# Adjusting biaxial strain in the (001) plane to reach a set density in TaIr3 (Cu3Au type)

Runs with CHGNet 0.3.0 in the chgnet package were made to find the biaxial strain in the (001) plane at which TaIr3 (Cu3Au type) had a density of 20.71 g/cm³, within 0.01 g/cm³. Only the settings 0, +0.75, +1.5 and +2.25 % were available for the runs.

At 0 %, the first run gave 20.76 g/cm³. The run left the value too high. As stretching a crystal usually lowers its density, the setting was moved to +0.75 %, and the result was 20.71 g/cm³. This met the tolerance, and no further runs were needed. In total, two runs were made.